Looking for the pressure that puts the volume per atom of Zn4PbSe5 (I4/mmm) at 20.87 Å³ to within 0.07 Å³, using PBE calculations in VASP 6.6.1. The available settings are limited to 0, 1.5, 3 and 4.5 GPa, and the answer must be sought among these.

The first run, at 0 GPa, gives 21.83 Å³. 3 GPa is the next setting to try, since the current value is too high and pressure lowers the volume per atom. It comes out at 20.84 Å³.

That is within the tolerance, so the search stops here after two runs. For the record, interpolation between runs puts exactly 20.87 Å³ at about 2.91 GPa.